The aim is to find the strain along [110] under uniaxial stress that gives Fe2PCl (P4mm) a Fermi velocity of 3.23 ×10⁵ m/s, within 0.01 ×10⁵ m/s. This is worked out with a series of calculations using r2SCAN+rVV10 in VASP 6.6.1. The atomic positions and cell shapes come from an earlier relaxation with rev-vdW-DF2. Only -2, -1, 0, +1 and +2 % are available as settings for the runs.

To begin with, a run at 0 % gives 3.21 ×10⁵ m/s.

Since the result falls short and one run says nothing about the direction, we try −1 %, which gives 3.23 ×10⁵ m/s.

That is close enough, and the search ends.